I now ask what pressure brings the volume per atom of NaZnSb (P4/nmm) to 23.557 Å³, allowing a tolerance of 0.100 Å³. To find out, I carried out a series of PBEsol calculations in the unnamed code. Calculations are available only at the following settings: 0, 1, 2 and 3 GPa.

The run at 0 GPa, with which I began, gives 23.817 Å³. It is known that pressure lowers the volume per atom. With the current value too high, this points me towards 1 GPa, where the result is 23.151 Å³. No setting meets the tolerance. The target of 23.557 Å³ lies between the results for 0 GPa and 1 GPa, two neighbouring settings, but neither comes close enough. The nearer of the two is 0 GPa, with 23.817 Å³, and a straight line between the two results reaches the target at about 0.4 GPa.